The target is a density of 4.740 g/cm³, within 0.200 g/cm³, and the candidates are 10 crystals that contain lithium. Calculations with r2SCAN in VASP are run for one candidate after another. The mean atomic mass of each candidate is already known and is listed below.

| candidate | structure | mean atomic mass (u) |
|---|---|---|
| Li2TeO4 | Cmcm | 29 |
| LiTaO3 | P4/mbm | 47 |
| Li2Ge5 | P4/mbm | 54 |
| LiAl3 | P6_3/mmc | 22 |
| NaLi3Ta4O12 | R32 | 48 |
| Li8SnPbO8 | Amm2 | 28 |
| LiAlO2 | R-3m | 16 |
| LiAuPbN2 | P-4m2 | 88 |
| Li5AlO4 | Pmmn | 13 |
| Li2W2O7 | P-1 | 45 |

Previous results for crystals that contain lithium point to a common trend, in which candidates with a higher mean atomic mass mostly have a higher density. This trend is used to pick the next candidate. The first crystal to be calculated is Li5AlO4, and the result is 2.282 g/cm³. Because the value is too low, the search turns to Li2W2O7, which has a higher mean atomic mass (45 u). The calculation gives 6.010 g/cm³. The last two results, joined by a straight line, meet the target at a mean atomic mass of about 34 u. Of the remaining crystals, Li2TeO4 (29 u) is closest. It gives 4.117 g/cm³. The search over three runs did not find the crystal it was looking for. Based on the guiding rule and the values obtained, its mean atomic mass should lie between 29 u and 45 u. No untried candidate falls in this window. The value closest to the aim was 4.117 g/cm³, for Li2TeO4.